Among 11 crystals that contain caesium, which one has a mean nearest-neighbour distance of 2.8444 Å, within 0.0200 Å? I find out with PBEsol calculations in GPAW 26.7.0, one crystal at a time. The mean atomic mass of each candidate is already known and listed below.

```
candidate,structure,mean atomic mass (u)
Cs2AgBiBr6,P4/mmm,106.21
Cs2NaLaBr2Cl4,I4/mmm,72.93
Cs2HfF6,P-3m1,62.03
Cs2PtS2,Immm,105.00
CsRbCa2I6,P4/mmm,105.99
Cs2GeSnCl6,P4/mmm,66.99
Cs2Pb2BrCl5,Cmmm,93.74
Cs4SnTeS3,Imm2,97.13
CsSnIBrCl,P4/mmm,98.77
CsCuCl3,P6_3/mmc,60.56
Cs4GeSnBr12,R-3m,93.43
```

I choose the candidates using a trend from earlier results: among crystals that contain caesium, the mean nearest-neighbour distance is mostly larger where the mean atomic mass is higher. I begin the search with Cs4SnTeS3 and obtain 2.9375 Å. Too high. The next candidate should have a lower mean atomic mass, so I pick Cs4GeSnBr12 (93.43 u), which gives 2.8307 Å. This is the crystal I was looking for, so the search ends after two runs.